We have 14 crystals of space group P6_3mc that contain carbon and want one with a longitudinal speed of sound of 7.92 km/s, allowing 0.20 km/s. Calculations with PET-OMat-S in UPET are made for one candidate at a time.

Earlier calculations have already provided the mean nearest-neighbour distance for all candidates. They are collected in the following table.

```
candidate  mean nearest-neighbour distance (Å)
GeSn3C2                                 2.2901
ReBC                                    1.9039
Ti2AlMoC2                               2.2207
FeBC                                    1.7539
TaAlMoC                                 2.3019
TiCrAlC                                 2.1830
TiRuWC                                  2.2662
Si2GeC3                                 1.9049
CrAlMoC                                 2.1872
VSiC2                                   1.9147
TaCrAlC                                 2.2127
HfCrAlC                                 2.2411
SiC                                     1.8944
GeSn2C                                  2.3516
```

A useful guide comes from earlier results for crystals of space group P6_3mc that contain carbon. Those with a larger mean nearest-neighbour distance mostly have a lower longitudinal speed of sound, so we pick candidates with this in mind. The first candidate is TaAlMoC, and its longitudinal speed of sound comes out as 5.78 km/s. This is too low, so we turn to a crystal with a smaller mean nearest-neighbour distance: TiCrAlC, whose mean nearest-neighbour distance is 2.1830 Å. It gives 7.85 km/s. This is the crystal we were looking for, and the search ends here after two runs.